The task was to find the pressure at which the lattice parameter c of TiO2 (I4_1/amd) reached 9.46 Å, within 0.02 Å. This was answered with calculations using PBEsol+U in Quantum ESPRESSO. Runs were limited to 0, 4, 8 and 12 GPa, and the answer was sought among these settings only.

A first run was made at 0 GPa. It gave 9.59 Å. The value at that point was too high. Since pressure usually shortens the lattice parameters, the next run used 8 GPa, which gave 9.32 Å. A linear estimate from the last two runs put the target at about 3.9 GPa, so we ran at 4 GPa, the closest setting available. It gave 9.46 Å. That result was close enough to 9.46 Å, so the search stopped after three runs.